Using UPET 0.3.1 with PET-MAD-S 1.6, we go through 11 crystals that contain tantalum, one at a time, to find a bulk modulus of 218.2 GPa within 5.0 GPa.

For each candidate, the formation energy is known from earlier calculations and appears below.

| candidate | formation energy (eV/atom) |
|---|---|
| TiTa3C3 (R3m) | −0.795 |
| TaNbMo3 (Cm) | −0.103 |
| Ti2TaWN2 (P4mm) | −0.624 |
| TaNbC2 (Imm2) | −0.327 |
| Hf6Ta (I4/mmm) | 0.106 |
| ScTaH2 (Pmmm) | −0.308 |
| TaVN (P3m1) | −0.942 |
| Ta3NbC4 (Pm-3m) | −0.724 |
| TaNbC2 (Imma) | −0.719 |
| TaNbGe4 (F222) | −0.263 |
| TaNb5Sb6 (Cm) | −0.164 |

Among crystals that contain tantalum, a higher formation energy has mostly gone with a lower bulk modulus in earlier results, which helps us decide what to try.

For Ta3NbC4, the first candidate, we obtain 252.1 GPa.

Since the result is above the target, we pick a crystal with a higher formation energy, namely Ti2TaWN2 (−0.624 eV/atom). It gives 191.2 GPa.

The last two results, joined by a straight line, call for a formation energy of about −0.668 eV/atom. We take TaNbC2 (Imma), the nearest remaining match at −0.719 eV/atom, and get 233.3 GPa.

This search ends without a hit. The guiding rule, together with the three runs made, suggests a formation energy somewhere from −0.719 eV/atom to −0.624 eV/atom, yet every candidate left to try sits outside that range. The nearest value came from TaNbC2 (Imma), at 233.3 GPa.